The question for this part of the work was which of 13 films with (100) faces that contain silicon reaches a work function of 4.43 eV, within 0.05 eV. We answered it with PBEsol calculations in VASP, one candidate after another.

Earlier calculations have already given the mean nearest-neighbour distance for every candidate, and these values are collected in the following table.

```
candidate        crystal structure                     film  mean nearest-neighbour distance (Å)
NiIrSi2(100)                Pmn2_1                    5.2 Å                                 2.29
Cu3Si(100)                       –   7 Å, Cu at the surface                                 2.42
HfCoNiSi2(100)              P4/nmm                    5.5 Å                                 2.30
MoSiO4(100)                   Cmmm                   12.7 Å                                 1.82
Re2SiGe(100)                  P2_1                    9.6 Å                                 2.46
ZrCo2Si2(100)               I4/mmm                    7.4 Å                                 2.32
ZrSiSe(100)                 P4/nmm                    9.0 Å                                 2.64
TiSi2(100)                    Fddd                    6.0 Å                                 2.47
TiSiGe(100)                   Fdd2                    4.9 Å                                 2.35
Ti3VSi2(100)                     –   10 Å, V at the surface                                 2.35
PtRuRe2Si2(100)             Pmn2_1                    5.9 Å                                 2.41
HfSi(100)                        –  10 Å, Hf at the surface                                 2.54
HfVNiSi2(100)                I-4m2                    3.7 Å                                 2.40
```

The selection was guided by the trend seen earlier for films with (100) faces that contain silicon, in which a larger mean nearest-neighbour distance mostly comes with a smaller work function. For TiSiGe(100), the first candidate, the work function turned out to be 4.76 eV. The result was too high. We therefore chose a candidate with a larger mean nearest-neighbour distance, Re2SiGe(100) with 2.46 Å, and obtained 4.54 eV. Drawing a straight line through the two most recent results points to a mean nearest-neighbour distance of roughly 2.52 Å. Among the candidates left, HfSi(100) lies closest, at 2.54 Å, and its calculation returned 2.84 eV. Following a straight line through the previous two results, we looked for a mean nearest-neighbour distance near 2.47 Å. The best match left was TiSi2(100), with 2.47 Å, and it gave 4.02 eV. After four runs, the search closes without finding the crystal it was looking for. The rule behind the search, applied to the results so far, calls for a mean nearest-neighbour distance between 2.46 Å and 2.47 Å, but no candidate that remains untried lies within those bounds. Of the crystals computed, Re2SiGe(100) came closest, with 4.54 eV.